This workflow looks for the pressure that brings the volume per atom of MoH3F3 (R3m) to 7.9 Å³, allowing a deviation of 0.1 Å³, and answers the question with r2SCAN+rVV10 calculations in VASP. The available settings are 0, 4, 8 and 12 GPa, and runs at any other setting are not possible.

The first run, at 0 GPa, gives 8.2 Å³.

It is known that pressure lowers the volume per atom. With the value so far too high, the workflow continues on the side this indicates and calculates 8 GPa, which yields 7.7 Å³.

A straight line through the last two runs reaches the target at about 4.8 GPa. The nearest available setting is 4 GPa, which gives 7.9 Å³.

Since the result falls inside the tolerance, the search is complete after three runs.

For reference, the runs described so far are listed below in the order in which they were performed.

```json
[
  {"pressure (GPa)": 0, "volume per atom (Å³)": 8.2},
  {"pressure (GPa)": 8, "volume per atom (Å³)": 7.7},
  {"pressure (GPa)": 4, "volume per atom (Å³)": 7.9}
]
```